### Determination of the biaxial strain in the (0001) plane at which ScGaN2 (R-3m) attains a given elastic constant C13

For ScGaN2 (R-3m), the elastic constant C13 depends on the biaxial strain in the (0001) plane. The aim is to find the setting that gives 95 GPa within a tolerance of 1 GPa, and PBEsol calculations in Quantum ESPRESSO are used for this. Calculations can be carried out at the following settings only: -0.5, 0, +0.5 and +1 %.

A first run is made at 0 %, and a value of 103 GPa is obtained.

The value exceeds the target, but one run does not show which way to go. A further run at +1 % is made, and 96 GPa is obtained.

The target of 95 GPa is thus met at +1 %, where 96 GPa is obtained. In all, two runs were needed.